At which biaxial strain in the (010) plane does W3MoSi7Ge (Amm2) reach a strain normal to the plane of 1.6 %, within 0.2 %? I worked this out with r2SCAN calculations in VASP. The setup allows runs at -3, -1.5, +1.5 and +3 %, but not at any other setting.

The run at -1.5 % came first, with 0.7 %.

With the current value too low, and given that a crystal that is stretched in a plane usually gets thinner across it, the sensible next step was -3 %. It produced 1.6 %. That was close enough, so the search ended after two runs.